### A search among crystals that contain zirconium for a chosen formation energy

Among 12 crystals that contain zirconium, which one has a formation energy of -3.29 eV/atom to within 0.10 eV/atom? We calculate the formation energy with MACE-MPA-0 in MACE, taking one candidate at a time.

The following table gives the mean nearest-neighbour distance for each candidate. All values come from earlier calculations.

```json
[
  {"candidate": "ZrMo2N3 (Cmc2_1)", "mean nearest-neighbour distance (Å)": 2.175},
  {"candidate": "ZrHfO4 (I-4m2)", "mean nearest-neighbour distance (Å)": 2.089},
  {"candidate": "ZrTaNb2N4 (R-3m)", "mean nearest-neighbour distance (Å)": 2.222},
  {"candidate": "Zr2SiC (Pmmn)", "mean nearest-neighbour distance (Å)": 2.371},
  {"candidate": "Zr6NbN7 (R-3m)", "mean nearest-neighbour distance (Å)": 2.288},
  {"candidate": "LiZr2PO6 (P4/mmm)", "mean nearest-neighbour distance (Å)": 2.213},
  {"candidate": "Zr4Hf2C3N3 (Cm)", "mean nearest-neighbour distance (Å)": 2.284},
  {"candidate": "ZrN (rock salt)", "mean nearest-neighbour distance (Å)": 2.305},
  {"candidate": "Rb4ZrSe4 (P-43m)", "mean nearest-neighbour distance (Å)": 2.990},
  {"candidate": "Zr2HfSiO8 (Cmmm)", "mean nearest-neighbour distance (Å)": 1.936},
  {"candidate": "ZrSi (Cmmm)", "mean nearest-neighbour distance (Å)": 2.723},
  {"candidate": "Zr3Hf4Sn (Pmm2)", "mean nearest-neighbour distance (Å)": 3.105}
]
```

Among crystals that contain zirconium, a larger mean nearest-neighbour distance mostly goes with a higher formation energy, as earlier results show. This tells us which candidates to try first.

The first candidate is Zr2SiC. Its formation energy is -0.63 eV/atom. The result lies above the target, and we therefore turn to a crystal with a smaller mean nearest-neighbour distance: Zr2HfSiO8, whose mean nearest-neighbour distance is 1.936 Å. It gives -3.25 eV/atom. This is close enough to the target of -3.29 eV/atom, so this is the crystal we set out to find.